At which pressure does the minimum optical phonon frequency of Sr2HfSnO6 (C2/m) reach 82.6 cm⁻¹, within 0.4 cm⁻¹? This question is answered by calculations with PBEsol in VASP. The setup permits calculations at 0, 4, 8 and 12 GPa, and no other values can be chosen.

A first calculation is made at 0 GPa. The result is 73.8 cm⁻¹. An extreme setting was tried first. Its result falls short of the target, which leaves settings on one side only. Next: 4 GPa, with 77.2 cm⁻¹. A linear estimate from the last two runs places the target near 10.4 GPa. We therefore run at 12 GPa, the closest setting available, and obtain 82.6 cm⁻¹. This result lies within the tolerance of the target, and the search ends here.

For reference, the following table summarises every run in the sequence in which it was performed.

```
pressure (GPa)	min. optical phonon at Γ (cm⁻¹)
0	73.8
4	77.2
12	82.6
```